**Worked example: choosing among films with (110) faces that contain tantalum by density of states near the Fermi level**

In this exercise we search among 12 films with (110) faces that contain tantalum for one whose density of states near the Fermi level is 1.22 states/eV per atom within 0.04 states/eV per atom. Each candidate is calculated in turn with PBEsol in Quantum ESPRESSO 7.5. We start from what earlier calculations have already established, namely the mean nearest-neighbour distance of each candidate, given in the table that follows.

```
candidate      crystal structure                     film  mean nearest-neighbour distance (Å)
Ta2AlCu(110)                Pmmm                    9.2 Å                               2.6940
Zr4TaC5(110)              I4/mmm                    9.2 Å                               2.2358
TiTaVC3(110)                I4mm                    8.6 Å                               2.0465
Ta2NbC3(110)              I4/mmm                    8.9 Å                               2.1235
Ti2TaAl3(110)               Pmmm                    9.2 Å                               2.7539
TaNbRu2(110)              P4/mmm                    8.6 Å                               2.6259
Ta(110)                        –  14 Å, Ta at the surface                               2.7836
Ta2Fe(110)                     –  14 Å, Fe at the surface                               2.5877
TiTaRu2(110)                   –   9 Å, Ta at the surface                               2.5904
TaNb4O5(110)                   –  10 Å, Ta at the surface                               2.0002
Ta2W2Mo3(110)               C2/m                   13.1 Å                               2.6614
HfTa2C3(110)              I4/mmm                    6.7 Å                               2.1663
```

Among films with (110) faces that contain tantalum, earlier results show that a larger mean nearest-neighbour distance mostly goes with a higher density of states near the Fermi level. This trend helps us decide which candidate to try next.

Beginning with TiTaRu2(110), we find 0.57 states/eV per atom. This is too low, so we turn to a crystal with a larger mean nearest-neighbour distance: Ta(110), whose mean nearest-neighbour distance is 2.7836 Å. It gives 1.23 states/eV per atom. So the answer is Ta(110), with 1.23 states/eV per atom, found after two runs.